We want to find the biaxial strain in the (100) plane at which WMoN3F3 (Cm) has a strain normal to the plane of 0.23 %, within 0.04 %. The runs are done with PET-OMat-S in UPET. Keep in mind that calculations are available only at -2.4, -1.2, +1.2 and +2.4 %, so the answer has to be one of these settings.

Starting at +1.2 %, we find -0.17 %.

So far the result is too low. Recall that a crystal that is stretched in a plane usually gets thinner across it. Following that, we try -2.4 % next and obtain 0.46 %.

A linear estimate from the last two points puts the target near -1.1 %. We take the closest setting, -1.2 %, and obtain 0.20 %.

With 0.20 % at -1.2 %, we are within the tolerance, so the search ends here.